The task is to find, among 11 crystals of three elements, one whose band gap equals 7.63 eV to within 0.10 eV. Candidates are calculated one after another with PBE, using GPAW. The geometries were not optimised in these calculations but taken from an earlier relaxation with r2SCAN.

As a guide, the following table gives the mean atomic mass of each crystal, already known.

\begin{tabular}{lr}
\hline
candidate & mean atomic mass (u) \\
\hline
MgZn3O4 (I-42m) & 36 \\
Pb4Te3Se (Pm-3m) & 161 \\
Sn3Pb5Se8 (P2/m) & 126 \\
GeSb2Te4 (C2/m) & 118 \\
Hf5InN6 (C2/m) & 91 \\
Cd2SeS (P3m1) & 84 \\
MgZnS2 (Cm) & 38 \\
Be4Se3S (P-43m) & 38 \\
MgSnO2 (Imma) & 44 \\
BPO4 (I-4) & 18 \\
Pt6Si2Ge (P-6) & 144 \\
\hline
\end{tabular}

Previous results for crystals of three elements reveal that the mean atomic mass and the band gap tend to move in opposite directions, those with a higher mean atomic mass mostly having a smaller band gap. This helps to narrow the search.

1. The first candidate is Be4Se3S, whose band gap comes out as 2.59 eV.
2. With the value below the target, BPO4 is chosen for its lower mean atomic mass of 18 u. Its result is 7.64 eV.

That matches the target of 7.63 eV, so this crystal is the one being looked for.